My question here is simple: what biaxial strain in the (10-10) plane brings the volume per atom of AlIn3O6 (R3) to 11.82 Å³, give or take 0.03 Å³? To find out, I ran PBE calculations in VASP 6.6.1. I could only run the calculations at -2.4, -1.2, 0, +1.2 and +2.4 %, so the answer has to come from those settings.

The first calculation, at 0 %, comes out at 11.97 Å³. So far the value was too high. It is well established that stretching a crystal usually gives it more volume, so the next setting to try was -2.4 %, and it gave 11.64 Å³. Fitting a straight line to the last two runs points to about -1.1 %. The nearest setting, -1.2 %, gives 11.80 Å³. This falls within the tolerance, and I stopped there.